On the shear strain between [100] and [001] at which Al2GaAs2P (Imm2) attains a set band gap

Target: a band gap of 1.11 eV for Al2GaAs2P (Imm2), within 0.02 eV, reached by adjusting the shear strain between [100] and [001]. Each run is a rev-vdW-DF2 calculation in CP2K 2026.2. Runs are restricted to the settings 0, +2.25, +4.5 and +6.75 %.

At 0 %, the first result is 1.45 eV. An extreme setting was used first and produced a result above the target. Only one side of the range is left to search. +4.5 % gave 1.28 eV. Progress was made in the right direction, but more is needed. A run at +6.75 % gives 1.12 eV. This is within the tolerance of the target, and the search ends.